Calculations with AM05 in SIESTA 5.4.2 are used to find at which pressure the volume per atom of Ba2TiNbO6 (P4/mmm) comes to 13.18 Å³, within 0.03 Å³. Runs could be performed at 0, 2.5, 5, 7.5 and 10 GPa and at no other settings.

Starting at 2.5 GPa, the value obtained is 13.01 Å³. The value so far was too low. Since pressure lowers the volume per atom, the next run moved to 0 GPa, which gave 13.19 Å³. Since this is within the tolerance of the target value, the search was complete after two runs.